Finding the share of K replaced by Ag that sets the volume per atom of K (fcc)

For K (fcc), the share of K replaced by Ag is varied until the volume per atom lies within 2.00 Å³ of 23.51 Å³. The volume per atom at each setting is calculated with PBE in VASP. Runs are available only at 25, 50, 75 and 100 %.

Run 1 at 100 %: 17.85 Å³. A run at one limit of the range gave a value that is too low. The search can only move inward from there. Next comes 75 %, with a result of 23.24 Å³. The value falls inside the tolerance, and the search ends here.